The search covers 8 crystals of space group C2 for a band gap of 1.571 eV ± 0.090 eV. Each candidate is calculated separately with r2SCAN in GPAW 26.7.0.

The table lists the formation energy of every candidate, taken from earlier calculations.

| candidate | formation energy (eV/atom) |
|---|---|
| Mg3Zn3Al4N8 | -0.85 |
| Cd4Bi6ICl | -0.23 |
| Al5BO | -0.43 |
| Mg2SiSnN4 | -0.87 |
| Si3Ge5Sn2 | 0.04 |
| Ga3InCd2S8 | -0.81 |
| GeC3O8 | -1.10 |
| AlIn3As2P2 | -0.46 |

For crystals of space group C2, earlier results link a higher formation energy to a smaller band gap in most cases. This trend guides which candidate comes next.

Candidate one, AlIn3As2P2, yields 1.146 eV.

Ga3InCd2S8 follows, chosen for its lower formation energy of -0.81 eV/atom. Result: 1.516 eV.

That meets the target within the tolerance. This crystal is the one sought, and the search ends here.